PET-OMat-S calculations in UPET are used to find, among 14 crystals that contain oxygen, one with a density of 4.8 g/cm³. A result within 0.2 g/cm³ counts as a match. Candidates are calculated one by one.

The table below gives the known mean atomic mass of every candidate.

| candidate | structure | mean atomic mass (u) |
|---|---|---|
| In2Si2O7 | C2/m | 36 |
| SrCO3 | Pnma | 30 |
| KHf2BiO6 | Pmm2 | 70 |
| CrWO6 | P2_1 | 41 |
| NaLuO2 | R-3m | 57 |
| CeO2 | fluorite | 57 |
| Ba2CuHgO4 | P4/mmm | 75 |
| MgZn3O4 | P-43m | 36 |
| NdYO3 | P3m1 | 56 |
| Hf3SnO8 | Amm2 | 65 |
| FePb2BiO6 | P4/mmm | 78 |
| La2VZnO6 | P4/mmm | 49 |
| ZrHf2SiO8 | I-4m2 | 50 |
| MgCuO2 | P-6m2 | 30 |

Earlier data on crystals that contain oxygen link the mean atomic mass to the density. A higher mean atomic mass there mostly means a higher density. This directs the search. The first run is for SrCO3. Its density is 3.6 g/cm³. The value falls short. Moving to a higher mean atomic mass, the next candidate is CrWO6 (41 u). It gives 5.1 g/cm³. The result is above the target. The next candidate should have a lower mean atomic mass. In2Si2O7, at 36 u, gives 4.8 g/cm³. The crystal meets the target. No further candidates are needed.